## Tuning the minimum direct gap of MgZnO2 (R3m) through the thickness of a film with (11-20) faces

To find the thickness of a film with (11-20) faces at which MgZnO2 (R3m) attains a minimum direct gap of 1.959 eV, within 0.010 eV, we performed a series of PBE calculations with GPAW 26.7.0. Since runs are possible only at 4.9, 6.5, 8.2 and 9.8 Å, the answer is restricted to these values.

The search started from 6.5 Å, which gives a value of 2.126 eV. This value is too high, and since a single run does not show in which direction to proceed, a second calculation was performed at 9.8 Å, giving 1.960 eV. This is close enough to the target of 1.959 eV to fall within the tolerance, which ended the search.